This section determines the biaxial strain in the (0001) plane at which the mean nearest-neighbour distance of VCr2AlO6 (R3) reaches 1.963 Å, within 0.002 Å. The answer is obtained from PBE calculations in the unnamed code. The available runs are restricted to the settings -2, -1, 0, +1 and +2 %.

The search starts at −2 %, where the result is 1.922 Å. It is known that stretching a crystal usually moves its atoms apart. With the present value too low, the appropriate next setting is −1 %, and it gives 1.931 Å. A linear estimate from the last two runs places the target near +2.6 %. The closest setting available, +2 %, yields 1.962 Å. The value is within the tolerance of the target, so the search stops here, after three runs in total.